### Locating a prescribed effective electron mass within crystals that contain lead

Among 10 crystals that contain lead, one with an effective electron mass of 0.26 mₑ, within 0.03 mₑ, is wanted. Calculations with PBEsol in Quantum ESPRESSO treat one candidate at a time. A separate relaxation with PBE supplied the crystal structures.

Previous calculations supply the band gap for all candidates. They are listed below.

```json
[
  {"candidate": "ZnPbTeSe (P3m1)", "band gap (eV)": 0.6},
  {"candidate": "ZrTiPb2O6 (P4mm)", "band gap (eV)": 1.8},
  {"candidate": "Si5PbN8 (R-3m)", "band gap (eV)": 0.8},
  {"candidate": "Sr2SnPbO6 (I4/m)", "band gap (eV)": 0.7},
  {"candidate": "Zn5PbSe3S3 (P3m1)", "band gap (eV)": 0.7},
  {"candidate": "HfSi4PbN8 (P1)", "band gap (eV)": 0.9},
  {"candidate": "Hf2SiPbO8 (I-4m2)", "band gap (eV)": 1.9},
  {"candidate": "SrLa4PbO8 (Amm2)", "band gap (eV)": 2.9},
  {"candidate": "MgPbTeSe (P3m1)", "band gap (eV)": 0.8},
  {"candidate": "Pb2SeS (Fd-3m)", "band gap (eV)": 0.4}
]
```

The choice is guided by a trend seen in earlier results for crystals that contain lead. In these, the effective electron mass is mostly larger where the band gap is larger.

A first calculation for Hf2SiPbO8 gives an effective electron mass of 0.57 mₑ. The value lies above the target. A smaller band gap is called for, and Si5PbN8, at 0.8 eV, gives 0.29 mₑ. This lies within the tolerance. This crystal is the one that was sought.